### Finding the pressure at which KYS2 (R-3m) reaches a target minimum optical phonon frequency

For KYS2 (R-3m), a minimum optical phonon frequency of 100 cm⁻¹ is wanted, within 1 cm⁻¹. The pressure that gives it is found from CHGNet 0.3.0+D3(BJ) calculations in the chgnet package. The runs are limited to 0, 1, 2 and 3 GPa.

A first run at 0 GPa gives 87 cm⁻¹. Too low a value was returned by the first run. That run had been made at an extreme setting. For this reason the remaining candidates all lie on one side, and 2 GPa is taken next. The result is 99 cm⁻¹. This lies within the tolerance of the target. The search is finished after two runs.